Task: find the pressure at which the volume per atom of CaPd2 (cubic Laves) reaches 18.527 Å³, within 0.050 Å³. Calculations with PBE in VASP answer this. Only the following settings are available for runs: 0, 1.5, 3, 4.5 and 6 GPa.

Run 1 is at 0 GPa: 19.324 Å³. The value is too high. Since pressure lowers the volume per atom, the next run uses 3 GPa, which gives 18.756 Å³. A straight-line estimate gives about 4.2 GPa. The nearest setting, 4.5 GPa, yields 18.506 Å³. This is close enough to 18.527 Å³. The search is complete.

Below, the runs appear in the order in which they were made, with their results.

```json
[
  {"pressure (GPa)": 0, "volume per atom (Å³)": 19.324},
  {"pressure (GPa)": 3, "volume per atom (Å³)": 18.756},
  {"pressure (GPa)": 4.5, "volume per atom (Å³)": 18.506}
]
```